Which of 9 crystals of space group Cc has a volume per atom of 12.647 Å³, within 0.400 Å³? The volume per atom is calculated for one candidate at a time with PBE in VASP 6.6.1. The mean atomic mass of every candidate is already known. The table lists it.

| candidate | mean atomic mass (u) |
|---|---|
| GaIn2As3 | 87 |
| GaIn2Sb3 | 111 |
| GaIn2P3 | 65 |
| LiAsSe2 | 60 |
| Pb4TeS3 | 132 |
| Mg2TiGeO6 | 27 |
| Cd3Se2S | 88 |
| Au2BiSbS4 | 107 |
| GeSnO4 | 43 |

In earlier results for crystals of space group Cc, the mean atomic mass and the volume per atom mostly rise together, so a higher mean atomic mass points to a larger volume per atom. This rule informs the choice. Starting with GeSnO4, we obtain 22.684 Å³. This is too high, so a crystal with a lower mean atomic mass comes next. It is Mg2TiGeO6, with a mean atomic mass of 27 u, and it gives 12.491 Å³. This meets the target of 12.647 Å³ within the tolerance. The crystal sought has been found after two runs.